This example shows how to search 12 films with (11-20) faces for an ionisation energy of 5.8 eV, to within 0.1 eV, by calculating the ionisation energy of one candidate at a time with PBE+D4 in VASP. Note for beginners: the structures were not relaxed with the same method. That step was done beforehand with PBEsol. Before we begin, it helps to look at the band gap of each candidate, known from earlier calculations.

| candidate | crystal structure | film | band gap (eV) |
|---|---|---|---|
| Cd2SeS(11-20) | R3m | 4.2 Å | 2.0 |
| GaIn2SbAs2(11-20) | P3m1 | 8.6 Å | 0.9 |
| MgCdSeS(11-20) | R3m | 6.2 Å | 2.3 |
| MgCdTe2(11-20) | R3m | 9.2 Å | 2.0 |
| SrAl2Si2(11-20) | P-3m1 | 4.2 Å | 0.7 |
| LiInAsCl(11-20) | R3m | 8.4 Å | 1.6 |
| GaInAsP(11-20) | P3m1 | 6.1 Å | 0.8 |
| Al2GaP2N(11-20) | P3m1 | 3.6 Å | 1.8 |
| KCaCO3F(11-20) | – | 8 Å, O at the surface | 3.9 |
| GaAlAs2(11-20) | P3m1 | 8.0 Å | 1.4 |
| InN(11-20) | wurtzite | 3.5 Å | 1.1 |
| BaSrNF(11-20) | R3m | 3.8 Å | 0.5 |

In earlier results for films with (11-20) faces, the band gap and the ionisation energy mostly rise together, with a larger band gap going with a higher ionisation energy. This tells us which candidate to pick.

1. Our first calculation is for LiInAsCl(11-20), and it gives 5.2 eV.
2. That falls short of the target, so we choose a candidate with a larger band gap, namely Cd2SeS(11-20) at 2.0 eV. The calculation gives 5.8 eV.

That falls within the tolerance, so the search among the crystals is complete.